The task is to find the pressure at which the lattice parameter a of K (bcc) reaches 4.60 Å, within 0.02 Å. We answer this with PBE calculations in GPAW. In this workflow the setting can take the values 1, 2, 3 and 4 GPa and nothing in between.

The search begins with a run at 1 GPa, which gives 4.93 Å.

So far the result is too high, and pressure usually shortens the lattice parameters. The search therefore moves to 2 GPa, on the side that corrects this, and obtains 4.75 Å.

A straight line through the last two runs reaches the target at about 2.8 GPa. The nearest setting available is 3 GPa, which gives 4.61 Å.

Since this is close enough to 4.60 Å, within the tolerance, no further runs are needed. The search took three runs in total.